Search over strain along [010] under uniaxial stress for the wanted mean nearest-neighbour distance of MnFe2Pt (Pmm2)

This part of the work searches over strain along [010] under uniaxial stress for MnFe2Pt (Pmm2) until its mean nearest-neighbour distance matches 2.5632 Å to within 0.0005 Å, using PBE calculations in the unnamed plane-wave code. For now, the set of settings we can run is limited to -3, -1.5, 0, +1.5 and +3 %.

The first run, at 0 %, gives 2.5655 Å. Since the value is too high and one run can't show the direction, we checked +1.5 % as well, which gives 2.5633 Å. That is within the tolerance, so the search ends here after two runs.